**Matching a wanted volume per atom among crystals of space group P4/nmm that contain oxygen**

Our task is to find, among 11 crystals of space group P4/nmm that contain oxygen, a crystal whose volume per atom is 14.46 Å³, within 0.20 Å³. Each candidate is calculated in turn with PBE+U, using VASP 6.6.1.

Each candidate's mean atomic mass is already available. The table below collects these values.

| candidate | mean atomic mass (u) |
|---|---|
| LiAlNi2O4 | 26.9 |
| Co2AgBiO4 | 62.3 |
| MnCd2GeO5 | 48.0 |
| Ni3GeO5 | 36.5 |
| LiCo2SbO4 | 38.8 |
| MnTl2SiO5 | 63.5 |
| YMnTlO4 | 58.9 |
| CsLaCrO4 | 55.4 |
| KErMnO4 | 46.5 |
| NaScMn2O4 | 30.2 |
| LiCrPt2O4 | 64.1 |

Earlier results for crystals of space group P4/nmm that contain oxygen show that those with a higher mean atomic mass mostly have a larger volume per atom. We use this to guide the choice.

We begin with KErMnO4, for which the calculation gives 13.07 Å³. The result is below the target. We therefore try YMnTlO4, with a higher mean atomic mass of 58.9 u, and obtain 14.45 Å³. The search is finished, since this crystal comes close enough to 14.46 Å³. It took two runs.